We search for the isotropic strain at which the volume per atom of LaAlO3 (R-3c) reaches 9.6 Å³ within 0.1 Å³, using PBEsol calculations in the unnamed plane-wave code. The available settings are limited to -3.97, 0, +0.34 and +1.09 %.

A first run at 0 % gives a value of 10.8 Å³. So far the result is too high. From physics, a stretched lattice has more volume per atom. This points to -3.97 %, and the run gives 9.6 Å³. This meets the target: at -3.97 %, the value is 9.6 Å³, after two runs in total.